We search for the share of Al replaced by In at which the Young's modulus of ScAl3O6 (R3) equals 174 GPa within 6 GPa, using PBEsol in VASP 6.6.1. Runs can only be done at 0, 33.3, 66.7 and 100 %. Nothing in between is available.

The first run, at 0 %, gives 304 GPa.

With the first run at an extreme setting giving too high a value, there was only one way to go, and 66.7 % was run next, giving 222 GPa.

Not far enough yet, so the search moves on to 100 %, which gives 176 GPa.

That is close enough to the target of 174 GPa, so the search stops here after three runs.